# Pressure required for a given volume per atom of AlRu (CsCl type)

Problem: find the pressure at which the volume per atom of AlRu (CsCl type) reaches 13.23 Å³ within 0.02 Å³. The volume per atom is calculated with r2SCAN in GPAW. The set of permitted settings is restricted to 0, 2, 4 and 6 GPa.

Starting at 0 GPa, the result is 13.35 Å³.

Present result: too high. Relevant relation: pressure lowers the volume per atom. Next setting: 2 GPa. Result at 2 GPa: 13.23 Å³.

The tolerance is met, and no further runs are needed. The search took two runs.